The search covers 10 crystals that contain tellurium and seeks a longitudinal speed of sound of 3.7 km/s, within 0.1 km/s. Each step is one MACE-MPA-0 calculation in MACE 0.3.16.

For all candidates, the mean atomic mass is already available:

```
candidate     structure  mean atomic mass (u)
LiAuTe             Fddd                 110.5
Pb6Te2Se3S         P3m1                 147.3
Al3GaGeSb2Te         Cm                  74.3
La2TeSO2           Aem2                  78.2
HfSn3Te8           R-3m                 129.6
InTlTe2          I4/mcm                 143.6
Mg3Cd2Te2Se3        R3m                  79.0
Rb2Pd3Te4          Fddd                 111.2
Zn6Te5O            P31m                  87.2
Mg4Te3Se          P-4m2                  69.9
```

The choice uses a trend from earlier results for crystals that contain tellurium: where the mean atomic mass is higher, the longitudinal speed of sound is mostly lower.

1. For Al3GaGeSb2Te, the first candidate, the longitudinal speed of sound is 4.4 km/s.
2. The result is above the target. A higher mean atomic mass is needed, so Zn6Te5O (87.2 u) comes next and gives 3.7 km/s.

This is the crystal sought, and the search stops here after two runs.